Finding the biaxial strain in the (001) plane that gives AsPO4 (Pnma) the right volume per atom

The question is which biaxial strain in the (001) plane gives AsPO4 (Pnma) a volume per atom of 12.27 Å³, within a tolerance of 0.01 Å³. Each step is a calculation with r2SCAN+rVV10, carried out in the unnamed plane-wave code. Because runs can only be performed at -2.4, -1.6, -0.8 and 0 %, the question comes down to choosing among these settings.

Starting at 0 %, the calculation returns 12.39 Å³.

It is known that stretching a crystal usually gives it more volume. Since the value found so far is too high, the search shifts accordingly to -1.6 %, where the result is 12.27 Å³. This result is close enough to the target of 12.27 Å³, and the search stops.